This search uses PBEsol in VASP 6.6.1 to find the biaxial strain in the (100) plane at which Sr2InPd2 (C2/c) reaches a volume per atom of 25.7 Å³ within 0.1 Å³. Only a fixed set of settings is available for the runs, namely 0, +1.5, +3 and +4.5 %.

At 0 %, the starting point, the calculation yields 24.9 Å³.

The result so far is too low. Since stretching a crystal usually gives it more volume, the next setting should lie on the side that corrects this, so we ran +3 %, which gave 25.7 Å³. The value is within the tolerance, which completes the search after two runs.